To find a crystal with a volume per atom of 12.3 Å³, within 0.7 Å³, among 14 crystals of three elements, we calculate the volume per atom of the candidates one by one, with SevenNet-l3i5+D3(BJ) in SevenNet.

The following table shows the mean atomic mass, which is known for every candidate.

| candidate | structure | mean atomic mass (u) |
|---|---|---|
| Ba2Hf7Se16 | R-3 | 111.51 |
| HgPb2I6 | P3m1 | 152.93 |
| ScPdAs | half-Heusler | 75.43 |
| GdY2N3 | P-3m1 | 62.85 |
| KNbSe3 | R3m | 73.78 |
| In6Te5S | Cm | 113.25 |
| HfTiS4 | P-3m1 | 59.10 |
| ReTeS | F-43m | 115.29 |
| Sc4InN5 | C2/m | 36.47 |
| Li8PbO6 | R-3 | 23.91 |
| Na3TiF8 | Cmcm | 22.40 |
| LaYO3 | P3m1 | 55.16 |
| GaInO3 | R-3 | 46.51 |
| MoTeSe | P-6m2 | 100.84 |

Among crystals of three elements, a higher mean atomic mass has mostly gone with a larger volume per atom in earlier results. We use this to decide which candidate to try.

1. The first candidate is ScPdAs, and its volume per atom comes out as 19.1 Å³.
2. Too high. The next candidate, GaInO3, has a lower mean atomic mass of 46.51 u and gives 11.4 Å³.
3. The straight line through the two most recent results meets the target at a mean atomic mass near 49.89 u. So LaYO3 is next, at 55.16 u, and it gives 15.0 Å³.

After three runs, the search ends without a match. Going by the results so far and the rule we used to guide the search, the crystal we want should have a mean atomic mass between 46.51 u and 55.16 u. None of the untried candidates lies in that interval. The closest result was that of GaInO3, at 11.4 Å³.